This section shows how to search a set of 12 crystals that contain arsenic for a density of 6.04 g/cm³, within 0.20 g/cm³. The density of each candidate is calculated in turn with SevenNet-l3i5 in SevenNet.

The following table lists the known mean atomic mass of each crystal.

```
candidate         structure  mean atomic mass (u)
Al2AsP                F-43m                 39.96
Nb2AsP                 Imm2                 72.93
Al6Sb3As2P               Cm                 59.00
LiZnAs         half-Heusler                 49.08
MgGeAs2              Pna2_1                 61.69
In3Sb2As             C222_1                110.48
Al3GaIn2As3N3            Cm                 53.92
Y4SbAsS3              P-6m2                 72.05
NbAs              rock salt                 83.91
Cd2Ge2Bi2AsP             C2                111.74
Al5As2P3                R3m                 37.77
In3Sb2As               P3m1                110.48
```

It helps to know a trend seen in earlier results for crystals that contain arsenic: a higher mean atomic mass usually comes with a higher density. We rely on this trend when picking candidates.

1. We begin with Y4SbAsS3. Its density comes out as 4.48 g/cm³.
2. The result falls short of the target. Following the rule of thumb, we move to a higher mean atomic mass and calculate In3Sb2As (C222_1), whose mean atomic mass is 110.48 u. The result is 5.37 g/cm³.
3. This is too low, so we next choose a crystal with a higher mean atomic mass: Cd2Ge2Bi2AsP, whose mean atomic mass is 111.74 u. It gives 6.14 g/cm³.

Since the value lies within the tolerance, this is the crystal we set out to find. In total the search required three runs.